The question was at which pressure the lattice parameter c of TiReS4 (P-3m1) reaches 22.802 Å, within 0.050 Å. We answered it with rev-vdW-DF2 calculations in VASP 6.6.1. Runs were only possible at 0, 1, 2, 3 and 4 GPa.

A first run was made at 0 GPa and gave 23.567 Å. Because pressure usually shortens the lattice parameters and the last result was too high, the next setting followed directly: 1 GPa. Its run gave 23.236 Å. From a linear estimate through the last two runs, the target lay at about 2.3 GPa. We ran the nearest available setting, 2 GPa, and got 22.999 Å. Following a straight line through the last two points, the target should be reached near 2.8 GPa. We used 3 GPa, the nearest available setting, and obtained 22.803 Å. With that, the target was met and the search was closed.